You wanted to know what strain along [001] under uniaxial stress brings the density of HfNiSi (half-Heusler) to 9.21 g/cm³, give or take 0.01 g/cm³. I ran optB86b-vdW calculations in VASP to find out. The calculations can only be run at 0, +0.75, +1.5 and +2.25 %.

The first run, at 0 %, gave 9.24 g/cm³. Because stretching a crystal usually lowers its density, a value that is too high tells you which side of the range to search. I therefore went to +0.75 % and got 9.21 g/cm³. That falls within the tolerance, so no further runs were needed.